Setting the mean nearest-neighbour distance of Cd2TeSe (R3m) by varying the share of Te replaced by S

The task is to find the share of Te replaced by S at which Cd2TeSe (R3m) has a mean nearest-neighbour distance of 2.620 Å, to within 0.006 Å. Each run uses Stillinger-Weber in LAMMPS. Runs can only be done at 0, 33.3, 66.7 and 100 %. Nothing in between is available.

The search begins at 100 %, with a result of 2.550 Å.

Run 1 was at an end of the available range. The value was too low. The search continues on the one remaining side. Setting 66.7 % gives 2.584 Å.

A straight line through the two latest runs crosses the target at about 31 %. The run at 33.3 %, nearest to this, gives 2.617 Å.

This lies within the tolerance, and the search ends.

Below, the runs discussed above are listed in the sequence in which they were performed.

| share replaced (%) | mean nearest-neighbour distance (Å) |
|---|---|
| 100 | 2.550 |
| 66.7 | 2.584 |
| 33.3 | 2.617 |